For Si6Ge (R3m), the aim is a minimum direct gap of 1.385 eV within 0.030 eV. The biaxial strain in the (0001) plane is varied, and each setting is calculated with PBEsol in VASP 6.6.1. We were able to run the calculations at -1, 0, +1 and +2 %, and at no other settings.

We begin at 0 %, which yields 1.252 eV.

That result is too low. To see which direction raises it, a second run is made at +1 %, giving 1.018 eV.

From a straight line through the latest two values, the target falls at roughly -0.6 %. Running the nearest setting, -1 %, gives 1.393 eV.

Since this matches the target of 1.385 eV within the tolerance, no further runs are needed.